# Finding the biaxial strain in the (0001) plane that gives InAs (wurtzite) a chosen in-plane stress

The target is an in-plane stress of 2.0 GPa for InAs (wurtzite), within 0.2 GPa, and the variable to adjust is the biaxial strain in the (0001) plane. Each run was a calculation with PBE in VASP 6.6.1. The calculations were limited to the settings -2, -1, +1 and +2 %. Any answer therefore refers to one of these values rather than to a point in between.

Starting at −1 % gives a value of −1.1 GPa. It is known that more stretching needs more tensile stress. As the result up to this point was too low, this pointed towards +1 %, which gave 1.0 GPa. The last two runs, joined by a straight line, point to about +2.0 %. At +2 %, the closest setting to that, the value is 1.9 GPa. This is within the tolerance: +2 % gives 1.9 GPa, so three runs were enough to reach 2.0 GPa.